This section describes how I searched 13 crystals that contain caesium for a shear modulus of 8 GPa (within 1 GPa), computing the shear modulus for each candidate in turn with PBE in VASP. Earlier calculations provide the volume per atom for each candidate, as listed in the following table.

```
candidate          structure  volume per atom (Å³)
Cs2TaNbO6               Pmm2                 18.62
CsPbBr3     cubic perovskite                 42.90
Cs2Rb2PI                R-3m                 56.34
Cs2Al2SO3               R-3m                 20.95
Cs2CdCl2F2            I4/mmm                 30.59
Cs2CaHgF6              Fm-3m                 19.82
CsAu3Se2               P-3m1                 34.62
Cs2SnI6                Fm-3m                 48.57
CsCaCl3     cubic perovskite                 32.65
Cs2Mg2BiSb              P4mm                 38.70
Cs2WCl6                Fm-3m                 32.58
Cs2Na2PBr               P4mm                 36.73
Cs2HgPbF6             P4/mmm                 22.02
```

I picked the next candidate using a trend seen in earlier results for crystals that contain caesium, where those with a larger volume per atom mostly have a lower shear modulus. The first candidate is Cs2SnI6, whose shear modulus comes out as 3 GPa. Because this is too low, I picked CsPbBr3 next, with a smaller volume per atom (42.90 Å³). The calculation yields 8 GPa. The search therefore ends here, with this crystal as the one sought.